For CrWTe4 (P-6m2), the question is which biaxial strain in the (0001) plane yields a volume per atom of 26.07 Å³, within 0.05 Å³. The answer is sought through rev-vdW-DF2 calculations performed with VASP. Results can be obtained at -1.2, 0, +1.2 and +2.4 %. Intermediate or additional settings are not available.

The run at 0 % returns 25.54 Å³. At this stage the result is too low. It is known that stretching a crystal usually gives it more volume. The search therefore moves to +1.2 %, where the value is 25.77 Å³.

A straight line through the last two runs reaches the target at about +2.8 %. The nearest available setting, +2.4 %, gives 26.08 Å³. The value is sufficiently close to the target of 26.07 Å³, and the search is complete after three runs.